A worked example: screening crystals that contain gallium by formation energy

Among 10 crystals that contain gallium, we look for one whose formation energy comes to −0.9133 eV/atom, allowing 0.0300 eV/atom either way. We calculate the formation energy with PBEsol in the unnamed code, one crystal at a time. Before we begin, it helps to look at the volume per atom of each candidate. The values come from earlier calculations and are shown below.

| candidate | structure | volume per atom (Å³) |
|---|---|---|
| AlGa6In5Sb9As3 | Cm | 29.49 |
| AgGaS2 | I-42d | 20.96 |
| GaIn3Te4 | Cmmm | 28.07 |
| Ga3Sb2As | Imm2 | 26.48 |
| GaSbP2 | Ima2 | 21.86 |
| GaPd5P | P4/mmm | 14.46 |
| Al2GaInN4 | Pm | 11.80 |
| Al3Ga5N8 | I-4m2 | 11.03 |
| GaInAg2S4 | I-4 | 22.38 |
| GaAg6Sb | Pmm2 | 17.55 |

Among crystals that contain gallium, a larger volume per atom mostly goes together with a higher formation energy, as earlier results show. This gives us a useful hint for choosing the next candidate.

The first candidate is GaPd5P. Its formation energy comes out as −0.6112 eV/atom.

The result is above the target. Moving to a smaller volume per atom leads to Al3Ga5N8, whose volume per atom is 11.03 Å³. The calculation gives −0.9053 eV/atom.

We can stop here: this crystal meets the target of −0.9133 eV/atom.